## Setting the minimum direct gap of W2Se3S (P-6m2) through the strain along [11-20] under uniaxial stress

Take W2Se3S (P-6m2). We change its strain along [11-20] under uniaxial stress until the minimum direct gap is 1.193 eV, within 0.010 eV. The calculations are GFN1-xTB, done in tblite. The catch is that runs exist for -3, -2, -1 and 0 % and for nothing in between.

The first run is at -2 %. It gives 1.257 eV. The value is above the target. We do not yet know the direction, so the next run is at -1 %. That gives 1.190 eV. This is close enough to 1.193 eV. We are done, after two runs.